We look for the biaxial strain in the (001) plane that brings the density of BaS2 (C2/c) to 3.839 g/cm³, allowing a deviation of 0.005 g/cm³. The runs are PBEsol calculations carried out in VASP 6.6.1. Calculations are available only at 0, +1, +2 and +3 %, so the answer has to be chosen from among these settings.

A first calculation at 0 % yields 3.948 g/cm³. The result up to now is too high. It is known that stretching a crystal usually lowers its density, so the setting should be changed in that sense, and we therefore try +2 %, obtaining 3.874 g/cm³.

Drawing a straight line through the last two results, we expect the target near +2.9 %. We therefore run at +3 %, the closest available setting, and obtain 3.842 g/cm³. The result agrees with 3.839 g/cm³ to within the tolerance, and no further runs are needed.